A target surface energy among films that contain aluminium

Among 8 films that contain aluminium, we look for one whose surface energy is 1.910 J/m², to within 0.030 J/m². Each candidate is calculated in turn with EAM, using LAMMPS. The following table gives, for each candidate, the mean nearest-neighbour distance obtained in earlier calculations.

| candidate | crystal structure | film | mean nearest-neighbour distance (Å) |
|---|---|---|---|
| Al3Co(11-20) | R-3m | 7.0 Å | 2.50 |
| Al3Ag(010) | R-3m | 7.2 Å | 2.78 |
| Al4Ag3(100) | C2/m | 17.2 Å | 2.83 |
| Al3Cu4(11-20) | R-3m | 4.0 Å | 2.52 |
| Al7Cu(110) | Pmmm | 4.6 Å | 2.74 |
| AlNiCu2(11-20) | P3m1 | 4.0 Å | 2.51 |
| AlNi(110) | CsCl type | 10.0 Å | 2.44 |
| Al2CuAg(100) | Imm2 | 8.7 Å | 2.68 |

Earlier results for films that contain aluminium show that those with a larger mean nearest-neighbour distance mostly have a lower surface energy. This guides the choice of the next candidate.

We begin with Al3Ag(010) and obtain 1.081 J/m².

Since the value is too low, the next candidate is AlNi(110), with a smaller mean nearest-neighbour distance of 2.44 Å. Its result is 1.895 J/m².

The result meets the target of 1.910 J/m² within the tolerance, and this crystal is the one sought.